Which biaxial strain in the (001) plane gives ScGeSbTe4 (Cmme) a mean nearest-neighbour distance of 2.9025 Å? We accept results within 0.0030 Å. The calculations use SIESTA 5.4.2 with LDA. The choice is limited to -0.8, 0, +0.8 and +1.6 %. A run at a setting in between is not possible.

The first run, at 0 %, gives 2.9100 Å.

With the value too high, and knowing that stretching a crystal usually moves its atoms apart, we choose -0.8 %. This run gives 2.8963 Å. So none of the available settings works. The results for the neighbours -0.8 % and 0 % enclose 2.9025 Å, yet both lie outside the tolerance. The nearer one is -0.8 %, with 2.8963 Å. A straight line through both results reaches 2.9025 Å near -0.44 %.